The search looks among 16 crystals that contain arsenic for one with a Debye temperature of 268 K ± 6 K. Candidates are calculated one by one with GFN1-xTB in tblite.

The candidates and their mean nearest-neighbour distances, as obtained in earlier calculations, are as follows.

| candidate | mean nearest-neighbour distance (Å) |
|---|---|
| Ga5As4P (I-4m2) | 2.4819 |
| Al2Ga2InAsP4 (Cm) | 2.4009 |
| AlGa5As6 (R3) | 2.4645 |
| GaIn4AsP4 (R3m) | 2.5312 |
| Al5InAs2P4 (Cm) | 2.4072 |
| AlGa3SbAs3 (Cm) | 2.4839 |
| Ga3InAs4 (P-4m2) | 2.4901 |
| GaAl3As4 (Pmm2) | 2.4248 |
| Al4As3P (Amm2) | 2.3899 |
| In2AsP (Pm) | 2.5943 |
| Al8As5P3 (P2) | 2.3869 |
| AlGa4As4N (I-4m2) | 2.3599 |
| Al3In2As3P2 (R3m) | 2.4186 |
| AlGa7As6N2 (R3) | 2.2234 |
| Al4As2PN (R3m) | 2.2373 |
| In3AsP2 (C222) | 2.5901 |

Earlier results for crystals that contain arsenic show that those with a larger mean nearest-neighbour distance mostly have a lower Debye temperature. This guides the choice of candidates.

Candidate 1, GaAl3As4, yields 307 K.

The result exceeds the target. Moving to a larger mean nearest-neighbour distance, we take Ga3InAs4 (2.4901 Å), which gives 242 K.

The last two results, on a straight line, place the target near a mean nearest-neighbour distance of 2.4640 Å. We take AlGa5As6, the closest of the rest at 2.4645 Å, and obtain 284 K.

From a straight line through the last two points, the target lies at a mean nearest-neighbour distance of about 2.4743 Å, so Ga5As4P, the nearest remaining candidate at 2.4819 Å, is next and gives 290 K.

The result for Ga5As4P moved away from the target, against the rule of thumb, so the mean nearest-neighbour distance is not all that counts. The search continues. Since the value is above the target, the next candidate has a larger mean nearest-neighbour distance: AlGa3SbAs3 at 2.4839 Å, giving 265 K.

This crystal fits the requirement within the tolerance, which completes the search after five runs.